### Ga5In3N8 (Pm): determination of the biaxial strain in the (001) plane required for a specified minimum direct gap

The aim is to establish, by PW91 calculations in SIESTA, the biaxial strain in the (001) plane at which the minimum direct gap of Ga5In3N8 (Pm) equals 0.61 eV to within 0.01 eV. Runs are limited to 0, +0.5, +1 and +1.5 %, and no intermediate settings are available.

Starting at 0 %, the value obtained is 0.63 eV. Because the first setting was at the edge of the range and its value was too high, the remaining settings all lie in one direction. +0.5 % follows and returns 0.61 eV. That is close enough to the target, and the search stops at this point.